Which of 14 films that contain oxygen has an ionisation energy of 8.2 eV, within 0.2 eV? You calculate the ionisation energy for one candidate at a time with HSE06@PBE in GPAW. All calculations use geometries relaxed beforehand with PBEsol.

Earlier calculations give the band gap for every candidate. We collect these values in the following table.

| candidate | crystal structure | film | band gap (eV) |
|---|---|---|---|
| ZnO(001) | rock salt | 14.9 Å | 2.57 |
| Ga2O3(10-11) | R-3c | 6.2 Å | 4.45 |
| SrCa3O4(010) | C2/m | 5.2 Å | 2.78 |
| MgBeO2(11-20) | P3m1 | 13.5 Å | 5.00 |
| BeO(10-10) | wurtzite | 4.7 Å | 7.06 |
| Li3AlGa2O6(010) | C2/m | 13.0 Å | 4.43 |
| PbCO3(010) | Pnma | 5.2 Å | 5.50 |
| TeO2(001) | P4_32_12 | 9.3 Å | 3.83 |
| GeO2(100) | P4_12_12 | 9.9 Å | 5.11 |
| TaNO(001) | C2/m | 12.8 Å | 2.91 |
| AlHO2(010) | Pnma | 7.1 Å | 5.69 |
| Na2O(111) | – | 13 Å, Na at the surface | 3.04 |
| ZnSiO3(100) | C2/m | 17.6 Å | 3.33 |
| Pt2GeCO2(010) | Pc | 10.8 Å | 0.94 |

Earlier results for films that contain oxygen show that a larger band gap mostly goes with a higher ionisation energy. We use this to choose the next candidate. You start with Pt2GeCO2(010), which gives 6.6 eV. To raise the value, you take ZnO(001), with a larger band gap (2.57 eV), and obtain 6.5 eV. The rule of thumb fails for ZnO(001), whose result lies further from the target. Other factors besides the band gap matter, and the search continues. Since the value falls short of the target, Li3AlGa2O6(010) comes next, with a larger band gap of 4.43 eV. It gives 7.1 eV. The value is too low. Next is PbCO3(010), whose band gap of 5.50 eV is larger, and the result is 7.9 eV. From a linear estimate, the target sits at a band gap of about 5.90 eV. AlHO2(010), with 5.69 eV, is the nearest candidate left and gives 7.9 eV. That is too low, so the next candidate has a larger band gap: BeO(10-10), with 7.06 eV. It gives 8.2 eV. That matches the target of 8.2 eV, and the search ends after six runs.